The aim is to find the biaxial strain in the (001) plane at which the density of IrTe2 (C2/m) equals 10.300 g/cm³ to within 0.010 g/cm³. Calculations were performed with r2SCAN in VASP 6.6.1. The computed settings are restricted to -1, 0, +1 and +2 %.

The first run, at 0 %, gives 10.211 g/cm³. It is known that stretching a crystal usually lowers its density. As the value so far is too low, the next run used -1 % and yielded 10.298 g/cm³. This value lies within the tolerance of the target, and the search stops here.